We searched for the strain along [001] under uniaxial stress that brought the volume per atom of Ti2Ni3PtSi2 (Pm) to 13.258 Å³, within 0.010 Å³, using PBE calculations in Quantum ESPRESSO. Calculations were possible only at -1.2, 0, +1.2 and +2.4 %, so the search was restricted to these settings.

At 0 %, the first calculation gave 13.187 Å³.

The next setting followed from physics: stretching a crystal usually gives it more volume. As the value was too low, we ran +1.2 %, which gave 13.227 Å³.

From the last two runs, a linear estimate placed the target near +2.1 %. We used the closest available setting, +2.4 %, and obtained 13.275 Å³.

The search ended without a match. Between +1.2 % and +2.4 %, which are neighbours among the available settings, the result crossed 13.258 Å³, yet neither value was close enough. Of the two, +2.4 % was closer with 13.275 Å³. Interpolating linearly gave an estimate of about +2.0 %.